## Finding the pressure that gives SiO2 (P6_222) the band gap we want

This example shows how to search for the pressure that brings the band gap of SiO2 (P6_222) to 5.80 eV, within 0.02 eV. Each run is a PBE+D3(BJ) calculation in VASP. You cannot pick any setting you like, though. A run can be carried out at 0, 2.5, 5 and 10 GPa only.

At 0 GPa, the first run comes out at 5.61 eV. Our first run sat at one end of the range of settings, and the value it gave was too low. The only way forward is towards the other end, so we try 2.5 GPa next and obtain 5.68 eV. Fitting a straight line to the last two runs puts the target at about 6.8 GPa. Running at the nearest available setting, 5 GPa, we obtain 5.75 eV. The last step went the right way but not far enough, so we go further, to 10 GPa. This gives 5.83 eV. Between the neighbouring settings 5 GPa and 10 GPa, the result passes the target of 5.80 eV, yet neither lands within the tolerance. The search therefore ends without a match. The nearest result is 5.83 eV, for 10 GPa, and interpolating in a straight line puts the target at about 8.1 GPa.